The question addressed was which of 9 crystals with the Heusler structure that contain copper would have an elastic constant C12 of 111 GPa with a tolerance of 3 GPa. Calculations with MACE-MPA-0 in MACE 0.3.16 were performed on one candidate at a time.

Earlier calculations had already provided the mean nearest-neighbour distance for each candidate, as shown below.

| candidate | mean nearest-neighbour distance (Å) |
|---|---|
| Zn2CuAu | 2.67 |
| ZrCu2Au | 2.74 |
| Ni2CuSn | 2.59 |
| Al2CoCu | 2.51 |
| Al2CuRh | 2.59 |
| ZrAlCu2 | 2.70 |
| AlCu2Ru | 2.57 |
| AlCu2W | 2.59 |
| CuAu2Sn | 2.87 |

In earlier results for crystals with the Heusler structure that contain copper, crystals whose mean nearest-neighbour distance was larger mostly had a lower elastic constant C12. Candidates were chosen with this in mind.

The search began with AlCu2W, which gave an elastic constant C12 of 191 GPa.

The value lay above the target, so the search moved to a larger mean nearest-neighbour distance. For CuAu2Sn, with 2.87 Å, the calculation gave 104 GPa.

As the value fell short of the target, the next candidate was ZrAlCu2, whose mean nearest-neighbour distance was smaller at 2.70 Å. The result was 109 GPa.

With this result the search was complete, as the crystal met the target.